Which of 10 point defects in crystals that contain yttrium has a gap between filled and empty levels of 2.2 eV, within 0.1 eV? I calculate the gap between filled and empty levels one candidate at a time with HSE06 in the unnamed code.

The table below lists the distance to the site's neighbours of every candidate, taken from earlier calculations.

```
candidate  crystal structure                      defect  mean distance to neighbours (Å)
YCuO2                   R-3m   S-doped, cell of 52 atoms                           2.0189
BaYCuS3                 Cmcm  Ag-doped, cell of 36 atoms                           2.5222
YAlO3                   Pnma                     4.17% P                           2.2153
YAl3B4O12                R32  Ga-doped, cell of 40 atoms                           1.7600
Y2C3N6                  C2/m                    8.33% As                           1.8000
Y2CN2O2             P6_3/mmc  Si-doped, cell of 42 atoms                           1.5661
YN                 rock salt  Sr-doped, cell of 54 atoms                           2.5684
YTaO4                   C2/c                    12.5% Mo                           1.8651
YGaO3                 P6_3cm   P-doped, cell of 30 atoms                           2.1659
YVO4                  I4_1/a  Se-doped, cell of 24 atoms                           2.2776
```

For point defects in crystals that contain yttrium, earlier results show distance to the site's neighbours and gap between filled and empty levels mostly moving in opposite directions: a larger distance to the site's neighbours usually means a smaller gap between filled and empty levels. I pick candidates accordingly.

Starting with Ga-doped YAl3B4O12, I obtain 6.8 eV.

Above the target, so the next candidate should have a larger distance to the site's neighbours. Sr-doped YN, at 2.5684 Å, gives 0.0 eV.

Drawing a straight line through the last two points, I expect the target at a distance to the site's neighbours of roughly 2.3069 Å. I pick Se-doped YVO4 (2.2776 Å) and get 2.5 eV.

The result is above the target. Next is Ag-doped BaYCuS3, whose distance to the site's neighbours is larger at 2.5222 Å. It gives 2.2 eV.

That puts it within the tolerance of the target, so this is the crystal sought, found after four runs.